Search of crystals of space group R3m by isotopically pure lattice thermal conductivity at 300 K

Goal: an isotopically pure lattice thermal conductivity at 300 K of 34.3 W/(m K), within 2.0 W/(m K). Candidates: 13 crystals of space group R3m. Method: PBEsol in VASP 6.6.1, one candidate per run. The mean atomic mass of each candidate is already known:

```
candidate    mean atomic mass (u)
GaAlP2                       39.7
CuGeAsSe                     72.5
AlGa2In2Sb5                 100.5
Al3B2As3P2                   38.9
AlBAsN                       31.7
GaAlSb2                      85.1
YScAl2N4                     30.5
Cd2TeS                       96.1
Al4Sb3P                      63.0
GaAlAs2                      61.6
Ga5Sb3P2                     77.6
Cd5TeSeS3                    86.5
GeTe                        100.1
```

The rule for crystals of space group R3m is simple. A higher mean atomic mass mostly comes with a lower isotopically pure lattice thermal conductivity at 300 K. So mean atomic mass guides the search. The first candidate is Cd5TeSeS3. Its isotopically pure lattice thermal conductivity at 300 K comes out as 3.3 W/(m K). The result is below the target. We pick a crystal with a lower mean atomic mass. This is Al4Sb3P, at 63.0 u. It gives 19.8 W/(m K). A linear estimate from the last two results gives a mean atomic mass of about 42.3 u. The closest remaining candidate is GaAlP2 (39.7 u). Its result is 49.4 W/(m K). That is too high. So a crystal with a higher mean atomic mass is next: GaAlAs2, with 61.6 u. It gives 35.4 W/(m K). This is the crystal we were looking for.